The question is at which strain along [11-20] under uniaxial stress the volume per atom of WMoN2 (P3m1) reaches 10.039 Å³, within 0.008 Å³. We answer it with PET-OMAD-S calculations in UPET. Any run has to use one of 0, +1.2, +2.4 and +3.6 %. Settings in between are not available.

At +3.6 % the result is 10.089 Å³. So far the result is too high. The physics helps here: stretching a crystal usually gives it more volume. Following that, we run +2.4 % and obtain 10.037 Å³.

That is inside the tolerance. No further runs are needed. For exactly 10.039 Å³, interpolation gives a setting of about +2.45 %.